Searching crystals that contain oxygen for a chosen degree of spin polarisation near the Fermi level

The search is for one of 11 crystals that contain oxygen with a degree of spin polarisation near the Fermi level of 93.5 %, give or take 3.0 %. Each candidate is calculated in turn with PBE in SIESTA 5.4.2.

Here is the known mean atomic mass for each candidate:

```json
[
  {"candidate": "NiAgO2", "structure": "P6_3/mmc", "mean atomic mass (u)": 50},
  {"candidate": "RbLaRu2O6", "structure": "P4/mmm", "mean atomic mass (u)": 52},
  {"candidate": "GaInFeO4", "structure": "R3m", "mean atomic mass (u)": 43},
  {"candidate": "NaLaRu2O6", "structure": "P4/mmm", "mean atomic mass (u)": 46},
  {"candidate": "Zn2CdCuO4", "structure": "Pm", "mean atomic mass (u)": 46},
  {"candidate": "SrVCdO4", "structure": "I4mm", "mean atomic mass (u)": 45},
  {"candidate": "CrHg2O4", "structure": "I4/mmm", "mean atomic mass (u)": 74},
  {"candidate": "Ba2TiRuO6", "structure": "P4/mmm", "mean atomic mass (u)": 52},
  {"candidate": "TaRuO4", "structure": "Cmmm", "mean atomic mass (u)": 58},
  {"candidate": "CrWO6", "structure": "P4/mmm", "mean atomic mass (u)": 41},
  {"candidate": "CsYV2O6", "structure": "P4/mmm", "mean atomic mass (u)": 42}
]
```

Past results for crystals that contain oxygen point the way, since a higher mean atomic mass in these crystals has mostly come with a lower degree of spin polarisation near the Fermi level.

First up is Ba2TiRuO6, and its degree of spin polarisation near the Fermi level is 18.0 %.

The value lies below the target. A crystal with a lower mean atomic mass should help, so CsYV2O6 (42 u) is next, giving 91.0 %.

That settles it: this crystal is the one we were after.